### Adjusting pressure to reach a target minimum optical phonon frequency in NbAs (I4_1md)

Calculations with PET-OMAD-S in UPET are used to find at which pressure the minimum optical phonon frequency of NbAs (I4_1md) equals 141.2 cm⁻¹, within 0.6 cm⁻¹. Calculations are available only at 0, 2.5, 5 and 10 GPa.

The first run, at 0 GPa, gives 139.4 cm⁻¹.

The search began at the end of the range of settings, where the result came out too low. This leaves settings on one side only. With 5 GPa the calculation gives 145.2 cm⁻¹.

On a straight line through the last two runs, the target falls at roughly 1.6 GPa. The next run is therefore at 2.5 GPa, which gives 142.3 cm⁻¹.

Neither 0 GPa nor 2.5 GPa gives a result within the tolerance, even though they are neighbours and the target of 141.2 cm⁻¹ lies between their results. The closer one is 2.5 GPa, at 142.3 cm⁻¹. A straight-line estimate puts the target at about 1.6 GPa.